For ReW2MoS8 (P3m1), the goal is a density of 7.09 g/cm³, with a tolerance of 0.01 g/cm³. The setting to vary is the biaxial strain in the (11-20) plane, and each run is a PBE+D3(BJ) calculation in GPAW. The available runs cover -0.8, 0, +0.8 and +1.6 % and nothing in between.

At 0 %, the first calculation yields 7.29 g/cm³.

So far the result is too high, and stretching a crystal usually lowers its density. That points the search toward +0.8 %, where the value becomes 7.19 g/cm³.

The last two results, joined by a straight line, suggest about +1.60 %. At +1.6 %, the nearest setting on offer, the value is 7.09 g/cm³.

This lies close enough to the target to end the search.